**Screening crystals that contain hafnium by density of states near the Fermi level**

We search among 9 crystals that contain hafnium for one with a density of states near the Fermi level of 0.672 states/eV per atom within 0.020 states/eV per atom, computing one candidate at a time with PBE in VASP.

The table below lists the volume per atom of each candidate from earlier calculations.

| candidate | structure | volume per atom (Å³) |
|---|---|---|
| HfTiIn2Si2 | P-3m1 | 18.578 |
| HfTi3CN3 | R3m | 10.313 |
| Hf4Cr2BN | P-3m1 | 15.799 |
| HfSi2 | Fddd | 16.191 |
| HfWO4 | Cmmm | 12.177 |
| Hf2NbO6 | P-3m1 | 10.738 |
| HfBe5 | P6/mmm | 10.159 |
| ZrHf2V | Imm2 | 20.545 |
| HfTiNb2N4 | P2/m | 10.739 |

Earlier results indicate that, among crystals that contain hafnium, the density of states near the Fermi level is mostly higher when the volume per atom is larger. We let this guide the search.

Candidate one is Hf4Cr2BN, which yields 0.874 states/eV per atom.

The result lies above the target. We move to a smaller volume per atom and choose HfWO4 (12.177 Å³), which yields 0.758 states/eV per atom.

Too high. Next comes HfTiNb2N4, with a smaller volume per atom of 10.739 Å³. We obtain 0.419 states/eV per atom.

The search ends here without a match. The results so far and the search rule place the wanted volume per atom between 10.739 Å³ and 12.177 Å³, but none of the untried candidates falls in that range. The closest value comes from HfWO4, at 0.758 states/eV per atom.